Searching among single layers for a given ionisation energy

One of 10 single layers is wanted whose ionisation energy is 4.82 eV within 0.10 eV. The ionisation energy comes from RPBE runs in SIESTA, one crystal per run. Geometries come from an earlier relaxation with PBEsol. The band gap of each candidate is known from earlier calculations:

| candidate | band gap (eV) |
|---|---|
| InS | 2.2 |
| InTe | 1.9 |
| Sc2Sb4Te9 | 0.8 |
| In2Cd2O5 | 1.1 |
| Y2Sb4Te9 | 1.1 |
| Ga2Sb4Te9 | 0.3 |
| Zn2In2O5 | 1.7 |
| Bi2Sb4Te9 | 0.9 |
| In2Hg2O5 | 0.2 |
| In2Sb4Te9 | 0.2 |

Earlier results for single layers show that those with a larger band gap mostly have a higher ionisation energy. This guides the choice of candidates.

We start with In2Sb4Te9 and obtain 4.66 eV. Too low, so next comes a crystal with a larger band gap: Ga2Sb4Te9, at 0.3 eV. It gives 4.45 eV. With Ga2Sb4Te9 the result moved the wrong way, which shows that the band gap does not account for everything. Since that is too low, Sc2Sb4Te9, with a larger band gap of 0.8 eV, is next. Result: 4.75 eV. This is the crystal that was looked for. Total: three runs.